Target: a minimum direct gap of 4.21 eV for BiPO4 (Cmcm), within 0.02 eV. The setting to vary is the pressure. All runs use PW91 in Quantum ESPRESSO 7.5. All structures had first been relaxed with PBEsol. The search is limited to 0, 3, 6 and 12 GPa. Runs cannot be made at any other setting.

The opening run uses 3 GPa. It yields 4.25 eV. Too high so far. To find the direction, the next run is at 12 GPa. The result is 4.37 eV. A linear estimate from the last two runs points to about 0.0 GPa. The closest setting that can be used is 0 GPa. The result there is 4.15 eV. No available setting reaches 4.21 eV within the tolerance. The target lies between the results of 0 GPa and 3 GPa, which are neighbours. Of these, 3 GPa is closer, at 4.25 eV. The line joining the two results meets the target at about 1.8 GPa.